For ZrO2 (I4_1/amd), we look for the biaxial strain in the (001) plane at which the volume per atom comes to 14.40 Å³ within 0.02 Å³. All runs use PBEsol and are done in the unnamed code. Runs can be done at -1, 0, +1 and +2 %, but not at any setting in between or beyond.

The first run, at −1 %, gives 14.10 Å³. The value we have is too low, and we know that stretching a crystal usually gives it more volume. That points us to 0 %. This run gives 14.19 Å³. A straight line through the last two runs reaches the target at about +2.3 %. The nearest available setting is +2 %, which gives 14.40 Å³. That falls close enough to 14.40 Å³, and the search is done.